### Biaxial strain in the (100) plane required for a target onset of strong absorption in AgGaS2 (I-42d)

The task is to find the biaxial strain in the (100) plane at which the onset of strong absorption of AgGaS2 (I-42d) reaches 2.410 eV, within 0.008 eV. This is determined by calculations with PBEsol in VASP. Settings other than 0, +1.2, +2.4 and +3.6 % cannot be run.

A first calculation at 0 % yields 2.448 eV. Because the first run was made at an end setting and gave a value above the target, the search can continue on one side only. The next run uses +1.2 % and gives 2.406 eV. Result: +1.2 %, with 2.406 eV. The target of 2.410 eV is met after two runs.